## What pressure gives HfNb3Si4 (Pmmm) the mean nearest-neighbour distance we want?

We want the pressure at which HfNb3Si4 (Pmmm) has a mean nearest-neighbour distance of 2.600 Å, to within 0.003 Å, and we find it with PBEsol calculations in VASP. Only 0, 4, 8, 12 and 16 GPa are available as settings for the runs.

To begin with, a run at 8 GPa gives 2.572 Å. Physics gives a clear hint here, since pressure usually brings the atoms closer together. As the value so far is too low, the next step is 0 GPa, which yields 2.601 Å. That is within the tolerance, so the search ends here after two runs. Interpolated between the runs, the precise point for 2.600 Å lies near 0.28 GPa.